## Choice of pressure for a set lattice parameter c of ZrTiSiGe (Pm)

The question is at which pressure the lattice parameter c of ZrTiSiGe (Pm) reaches 6.575 Å, within 0.009 Å. Calculations with LDA in GPAW answer it. Each run must use one of the settings 0, 3, 6, 9 and 12 GPa.

Starting at 0 GPa gives a value of 6.743 Å. The result up to now is too high. The relevant fact is that pressure usually shortens the lattice parameters. This points toward 6 GPa. At 6 GPa the value is 6.650 Å. A straight line through the last two runs reaches the target at about 10.8 GPa. The nearest available setting is 12 GPa. It gives 6.570 Å. The tolerance is met. The search is complete after three runs.